Target longitudinal speed of sound in crystals of space group C2/m that contain sulfur: candidate search

Target: a longitudinal speed of sound of 3.4 km/s, within 0.1 km/s, among 8 crystals of space group C2/m that contain sulfur. Candidates are calculated one at a time with PBEsol in VASP. Earlier calculations give the following values of mean nearest-neighbour distance for the candidates.

```
candidate	mean nearest-neighbour distance (Å)
Mg2ZnCdS4	2.574
Pb4TeSeS2	3.004
Na2LiY3S6	2.736
Mg6Te4SeS	2.757
YTlTeS	2.919
Li2LuBiS4	2.672
Na3Sc2InS6	2.652
CsK2La3S6	2.972
```

Among crystals of space group C2/m that contain sulfur, a larger mean nearest-neighbour distance mostly goes with a lower longitudinal speed of sound, according to earlier results. The search uses this. The first candidate is Na2LiY3S6, with a longitudinal speed of sound of 5.3 km/s. A candidate with a larger mean nearest-neighbour distance should bring the value down. The next one is CsK2La3S6, whose mean nearest-neighbour distance is 2.972 Å, and it gives 4.3 km/s. Above target. Pb4TeSeS2, whose mean nearest-neighbour distance is larger at 3.004 Å, gives 3.4 km/s. Pb4TeSeS2 meets the target of 3.4 km/s with 3.4 km/s, after three runs.